**What share of Li replaced by Na brings the maximum zone-centre vibration frequency of LiH2ClO (Cmcm) to a target value**

Which share of Li replaced by Na brings the maximum zone-centre vibration frequency of LiH2ClO (Cmcm) to 3416 cm⁻¹, give or take 2 cm⁻¹? The calculations below, done with PBE in the unnamed plane-wave code, settle it. Runs were only possible at 0, 25, 50, 75 and 100 %, so the answer is limited to those points.

I began at 25 % and got 3395 cm⁻¹. To see which way to go from a value that is too low, a second run at 0 % is needed. It gives 3380 cm⁻¹. Linearly, the last two runs point to about 60 %. I used 50 %, the nearest setting, and got 3396 cm⁻¹. Since the change was in the right direction but too small, 75 % comes next, with 3411 cm⁻¹. That moved the right way but not far enough, so the next run is at 100 %, further on. It gives 3417 cm⁻¹. This one is within tolerance: 3417 cm⁻¹ at 100 %. That makes five runs in all.